We want the pressure at which V (bcc) has a Fermi velocity of 4.330 ×10⁵ m/s, to within 0.010 ×10⁵ m/s, and we find it with PBEsol calculations in Quantum ESPRESSO 7.5. The possible settings are 0, 2.5, 5, 7.5 and 10 GPa. Runs at other values are not an option.

A first calculation at 0 GPa yields 4.112 ×10⁵ m/s. The opening run sat at one end of the range of settings, and its value was too low. With only one direction left to explore, we move to 5 GPa, which produces 4.225 ×10⁵ m/s. Drawing a straight line through the last two results puts the target near 9.6 GPa. We take 10 GPa, the closest setting on offer, and get 4.332 ×10⁵ m/s. This meets the target of 4.330 ×10⁵ m/s within the tolerance, so no further runs are needed. In all, the search took three runs.